Thickness of a film with (11-20) faces needed for a target ionisation energy of ZnSiN2 (P3m1)

For ZnSiN2 (P3m1), the ionisation energy depends on the thickness of a film with (11-20) faces. Runs with PBEsol in VASP 6.6.1 find the thickness of a film with (11-20) faces that gives 5.184 eV, within 0.020 eV. Calculations can be done at 4.6, 6.1, 7.6 and 9.1 Å and at no other setting.

Start at 4.6 Å. The run gives 5.618 eV. The first run used a setting at one end of the range. Its value was too high. Only settings on one side remain. The next run uses 6.1 Å. It gives 5.436 eV.

Not far enough yet. Going further, to 7.6 Å, gives 5.247 eV. The last step went the right way, but not far enough. The next run is at 9.1 Å. It gives 5.183 eV. This lies within the tolerance. The search is complete after four runs.